Which thickness of a film with (11-20) faces gives ZrWC2 (P-6m2) a work function of 3.111 eV, within 0.010 eV? Calculations with AM05, carried out in SIESTA, settle this. All calculations start from structures that had been relaxed with PBEsol. Runs can be carried out at 4.6, 6.1, 7.6 and 9.1 Å, and at no other setting.

The initial run is made at 9.1 Å and gives 2.910 eV. The opening run, at an outermost setting, returned a value below the target. All remaining candidates lie on one side of it. The search continues with 6.1 Å, which gives 2.984 eV.

The last change brought the value closer without reaching the target. A further step to 4.6 Å gives 3.117 eV. This result is within the tolerance. No further run is needed.

The table below lists all runs described above. They appear in the order in which they were made.

```
thickness (Å)  work function (eV)
9.1                         2.910
6.1                         2.984
4.6                         3.117
```